**Search among crystals that contain nitrogen by density**

Which of 11 crystals that contain nitrogen has a density of 4.804 g/cm³, within 0.200 g/cm³, is determined by calculating the density for one candidate at a time with PBEsol in Quantum ESPRESSO 7.5. Values of mean atomic mass, already known, are tabulated for the candidates below.

| candidate | structure | mean atomic mass (u) |
|---|---|---|
| MnN | NiAs type | 34.47 |
| Sc2GaBN4 | Pm | 28.31 |
| Sc2GaInN4 | Cmmm | 41.31 |
| Hf2WMoN4 | P-6m2 | 86.60 |
| ScBiN2 | C2/m | 70.49 |
| Hf5GeN8 | Pm | 76.94 |
| Sc2CuSnN4 | P-6m2 | 41.02 |
| YAl3N4 | Pmmm | 28.23 |
| TaNb4N5 | Cm | 62.26 |
| La4HN3F2 | Pm | 63.67 |
| AlGaInB5N8 | Pm | 23.60 |

A trend is known from earlier results for crystals that contain nitrogen: a higher mean atomic mass mostly goes with a higher density. It is applied here to guide the choice.

1. The density of Sc2CuSnN4, taken first, comes out as 5.197 g/cm³.
2. A lower mean atomic mass is sought because the last value is too high. The candidate MnN (34.47 u) is taken and gives 7.195 g/cm³.
3. A step away from the target is seen for MnN, against the rule of thumb. The mean atomic mass is thus not all that matters. The search is resumed. As the last value lies above the target, YAl3N4, with a lower mean atomic mass of 28.23 u, follows. It yields 4.677 g/cm³.

The crystal sought is thereby found, and no further candidates are examined.